The target is a lattice parameter b of 9.489 Å for Ca3SiO (Imma), within 0.010 Å, and the setting to be found is the share of O replaced by S. All runs use HSE06 in the unnamed plane-wave code. Runs are possible at 0, 8.33, 12.5 and 25 % and at no other setting.

Starting at 12.5 %, the calculation gives 9.531 Å.

That is above the target, but one point does not tell which way to go. A run at 0 % gives 9.400 Å.

Drawing a straight line through the last two results gives about 8.5 % for the target. The closest setting that can be run is 8.33 %. It gives 9.486 Å.

With this result inside the tolerance, the search for 9.489 Å is complete after three runs.